Task: set the thickness of a film with (100) faces so that the minimum direct gap of Al2O3 (C2/m) is 6.292 eV, within 0.010 eV. Method: HSE06@PBE. Program: GPAW. Before these calculations, the structures had been relaxed with LDA. The available settings are 5.7, 11.4, 17 and 22.7 Å. No other setting can be run.

The search starts at 11.4 Å. The result is 6.497 eV.

Too high. With one run, the way to go is unclear. The second run, at 5.7 Å, gives 6.290 eV.

This matches 6.292 eV within the tolerance. The search stops after two runs.